# Which strain along [110] under uniaxial stress gives TiNbN2 (P4/mmm) the wanted Fermi velocity

Goal: a Fermi velocity of 8.162 ×10⁵ m/s for TiNbN2 (P4/mmm), within 0.007 ×10⁵ m/s, by choice of strain along [110] under uniaxial stress. The runs are done with r2SCAN in VASP 6.6.1. The crystal structures were relaxed with PBE before these calculations. The choice of settings is limited to -1, -0.5, 0, +0.5 and +1 %.

A first run at 0 % returns 8.278 ×10⁵ m/s.

Since the value is too high and the direction is unknown, we try −0.5 %. This gives 8.302 ×10⁵ m/s.

Since the last change led away from the target, we try +1 % instead and obtain 8.163 ×10⁵ m/s.

The deviation from the target of 8.162 ×10⁵ m/s is within the tolerance, so no further runs are needed.